The task is to find the biaxial strain in its plane that brings the density of states near the Fermi level of TaS2 (single layer) to 0.496 states/eV per atom. A deviation of up to 0.004 states/eV per atom is accepted. We use PBE in CP2K. Only the settings -1, 0, +1 and +2 % are available for runs.

The search begins at −1 %, with a result of 0.476 states/eV per atom.
The search started from an extreme setting. That run gave a value that was too low. All remaining settings therefore lie on one side. The next choice was 0 %, which gave 0.498 states/eV per atom.
This matches the target within the tolerance, so the search ends after two runs.
Between the runs, the value should equal 0.496 states/eV per atom at about −0.09 %.